Using PET-MAD-S 1.6+D3(BJ) in UPET 0.3.1, the Young's modulus is calculated for candidates from a set of 11 crystals of space group Pmm2 that contain sulfur, one after another, until one reaches 38.71 GPa within 3.00 GPa.

The table below lists the volume per atom of each candidate, taken from earlier calculations.

| candidate | volume per atom (Å³) |
|---|---|
| Mg3HgSe2S2 | 24.9 |
| WMo3Se2S6 | 18.5 |
| Mg4Te2SeS | 28.3 |
| Mg2Cd2SeS3 | 24.4 |
| Be3HgSe2S2 | 18.0 |
| TaReMo2S8 | 18.0 |
| Zn3HgSe2S2 | 22.3 |
| Cd2Hg2SeS3 | 26.2 |
| Cd4Te2SeS | 30.4 |
| Cd3HgSe2S2 | 26.8 |
| MgZn2CdTeS3 | 23.4 |

For crystals of space group Pmm2 that contain sulfur, earlier results show a general trend: where the volume per atom is larger, the Young's modulus is mostly lower. This trend guides the choice. Starting with Be3HgSe2S2, the search obtains a Young's modulus of 101.18 GPa. The result lies above the target, so the search turns to Mg4Te2SeS, whose volume per atom of 28.3 Å³ is larger. Its calculated value is 43.87 GPa. Drawing a straight line through the two most recent results points to a volume per atom near 29.2 Å³. Among the crystals left, Cd4Te2SeS, at 30.4 Å³, is nearest, and its result is 37.12 GPa. That result is within the tolerance, so this is the crystal that was sought.